The elastic constant C13 was to come to 67 GPa, within 4 GPa, for one of 14 crystals that contain zirconium. The candidates were calculated singly with PET-MAD-S 1.6 in UPET 0.3.1. The table below lists the mean nearest-neighbour distance of each candidate, taken from earlier calculations.

```
candidate	mean nearest-neighbour distance (Å)
ZrHfTi2N4 (R-3m)	2.1825
Zr5Bi4 (P6_3/mcm)	2.9897
Zr2TiN (P6_3/mmc)	2.4807
Zr2HfTi2N5 (R-3m)	2.2043
ZrHfNb2N4 (P-6m2)	2.2307
Zr3HfN4 (P-6m2)	2.2736
Zr2TaC2N (I4/mmm)	2.2426
ZrSi5N8 (I-4)	1.7545
Zr2Ge2PBr (P4mm)	2.7391
ZrVRu (P-62m)	2.6116
Zr3Ge3N8 (R-3m)	2.0499
SrZrAs2 (R-3m)	2.8556
Zr2Ge2PCl (P4mm)	2.7020
ZrHfCu (I4mm)	2.8122
```

Among crystals that contain zirconium, earlier results had shown that the elastic constant C13 was mostly lower where the mean nearest-neighbour distance was larger. The candidates were picked with this in mind.

First, ZrHfTi2N4 was calculated: 159 GPa.

Too high, so the search moved to a larger mean nearest-neighbour distance, choosing SrZrAs2 at 2.8556 Å. It gave 43 GPa.

Drawing a straight line through the last two results gave a mean nearest-neighbour distance of about 2.7163 Å. Zr2Ge2PCl, at 2.7020 Å, was closest among those left and gave 72 GPa.

A linear estimate from the last two results pointed to a mean nearest-neighbour distance of about 2.7285 Å. The nearest remaining candidate was Zr2Ge2PBr (2.7391 Å), which gave 69 GPa.

Its result matched 67 GPa within the tolerance, which made it the crystal looked for.